Which of 11 crystals that contain nickel has a density of 7.12 g/cm³, to within 0.20 g/cm³? To answer this, the density is calculated for individual candidates in turn, using WC in SIESTA 5.4.2.

The table below lists the known mean atomic mass for each candidate.

```
candidate	structure	mean atomic mass (u)
ZnNiB	Pmn2_1	44.96
NiSi2P3	Imm2	34.63
TiNi	CsCl type	53.28
AlNi2W	Heusler	82.05
NiRuGe2	P4/mmm	76.26
KNi2Se2	I4/mmm	62.89
NiPdB	Pmn2_1	58.64
FeCoNiPd	Pmmm	69.97
Ni2PdSb4	C2/m	101.55
Al2NiRu	Heusler	53.43
ZrNi2Sn	P6_3/mmc	81.83
```

Among crystals that contain nickel, a higher mean atomic mass has in earlier results mostly gone with a higher density. The choice of candidates is guided accordingly.

For Ni2PdSb4, the first candidate, the calculated density is 8.53 g/cm³. With the result too high, a candidate with a lower mean atomic mass is selected, namely AlNi2W at 82.05 u. It yields 10.78 g/cm³. The result for AlNi2W moved away from the target, contrary to the rule of thumb. This indicates that the mean atomic mass is not the sole factor. The search continues. With the result too high, a candidate with a lower mean atomic mass is selected, namely Al2NiRu at 53.43 u. It yields 7.04 g/cm³. This is the crystal in question, and no further candidates are examined.